Determination of the share of In replaced by Al that gives InN (zinc blende) a specified lattice parameter a

To establish the share of In replaced by Al that gives InN (zinc blende) a lattice parameter a of 4.687 Å, within 0.030 Å, a series of MACE-MPA-0 calculations is run in MACE 0.3.16. Calculations are available only at 0, 25, 50, 75 and 100 %.

The search begins at 75 %, where the result is 4.554 Å.

This is below the target. As a single run does not show which direction to take, a second run is made at 50 %. It gives 4.695 Å. The result meets the target of 4.687 Å within the tolerance, so the search stops after two runs.